# Selection among crystals that contain aluminium by minimum optical phonon frequency

The target is a minimum optical phonon frequency of 113.7 cm⁻¹, with a tolerance of 5.0 cm⁻¹, and the candidates are 11 crystals that contain aluminium. Their minimum optical phonon frequency is calculated individually with PBEsol in the unnamed plane-wave code.

The candidates are listed below with their mean atomic mass, which is known beforehand.

| candidate | mean atomic mass (u) |
|---|---|
| AlCuRu (I4mm) | 64 |
| Al3Co4Si (R3) | 43 |
| AlCu2Ag (P4mm) | 65 |
| AlGaInAs3 (P6_3mc) | 73 |
| AlIn5As2N4 (Cm) | 67 |
| BaAl2 (P4/nmm) | 64 |
| AlGaCu2O4 (R-3m) | 36 |
| TiAl5WMo (P4/mmm) | 58 |
| Al2InAs3 (P3m1) | 66 |
| Al4GaIr5 (P4/mmm) | 114 |
| NbAl2Ru (I-4m2) | 62 |

The selection relies on a trend found earlier for crystals that contain aluminium: a higher mean atomic mass mostly accompanies a lower minimum optical phonon frequency.

AlCuRu is calculated first and gives 189.1 cm⁻¹.

Since the value is too high, the search moves to a higher mean atomic mass and takes AlGaInAs3 (73 u), which yields 30.0 cm⁻¹.

A straight line through the last two results places the target at a mean atomic mass of about 68 u. Of the remaining candidates, AlIn5As2N4 comes nearest (67 u), and it gives 60.1 cm⁻¹.

The result falls short of the target. The next candidate is therefore AlCu2Ag, whose mean atomic mass is lower at 65 u. Its result is 116.4 cm⁻¹.

The crystal thus meets the target of 113.7 cm⁻¹, and no further candidate is examined.